Tuning the lattice parameter a of GaInSbAs (R3m) by share of Ga replaced by Al

Calculations with PET-MAD-S 1.6 in UPET were used to determine at which share of Ga replaced by Al the lattice parameter a of GaInSbAs (R3m) came to 4.336 Å, within 0.001 Å. Runs could be performed only at 0, 25, 50, 75 and 100 %.

The first run, at 100 %, gave 4.343 Å. Since the first run was at the limit of the range and gave too high a value, every remaining candidate lay on one side of it. The following run used 50 % and returned 4.336 Å. The search was therefore finished, having reached 4.336 Å within the tolerance.